Here's the question. We have 8 crystals of space group P6/mmm that contain carbon. Which one has an elastic constant C13 of 124 GPa, within 3 GPa? We calculate the elastic constant C13 with PET-OMat-S in UPET, one candidate at a time.

Each candidate has a known mean nearest-neighbour distance from earlier calculations. They are listed below.

| candidate | mean nearest-neighbour distance (Å) |
|---|---|
| PrMn3C2 | 2.219 |
| YZn3C2 | 2.382 |
| ScZn3C2 | 2.337 |
| PrRh3C2 | 2.363 |
| PrCu3C2 | 2.305 |
| YC2 | 2.021 |
| PrRu3C2 | 2.296 |
| LaZn3C2 | 2.425 |

In crystals of space group P6/mmm that contain carbon, earlier results link the two the other way round. A larger mean nearest-neighbour distance mostly means a lower elastic constant C13. We let that steer the choice.

Let's begin with LaZn3C2. We get 56 GPa. That's below the target. We go for a smaller mean nearest-neighbour distance: PrMn3C2, with 2.219 Å. Result: 126 GPa. Good. This is the crystal we wanted.